We want the biaxial strain in the (001) plane at which Ti2NbN3 (C2/m) has a density of 6.52 g/cm³, give or take 0.01 g/cm³. I used MACE-MPA-0 in MACE 0.3.16 to find it. The settings available to me are -3, -2, -1 and 0 %, and nothing in between.

The first run, at 0 %, gives 6.40 g/cm³. The current value is too low. The relevant fact here is that stretching a crystal usually lowers its density. Following it, the next setting is -1 %. That run gives 6.46 g/cm³. The linear estimate from the last two runs is about -2.0 %. I used -2 %, the closest setting, and got 6.51 g/cm³. That result meets the target within the tolerance. No further runs are needed.